This memo describes a search for the biaxial strain in the (11-20) plane at which ZrMoN2 (P-3m1) has a density of 7.84 g/cm³, within 0.01 g/cm³. Each run is a calculation with PET-MAD-S 1.6 in UPET. The available settings are limited to 0, +0.5, +1 and +1.5 %, and no runs are possible between or beyond them.

Starting at +0.5 %, the calculation gives 7.89 g/cm³. With the result too high, the choice of the next setting follows from the fact that stretching a crystal usually lowers its density. Running +1 % gives 7.85 g/cm³. The value falls within the tolerance of the target, which completes the search in two runs.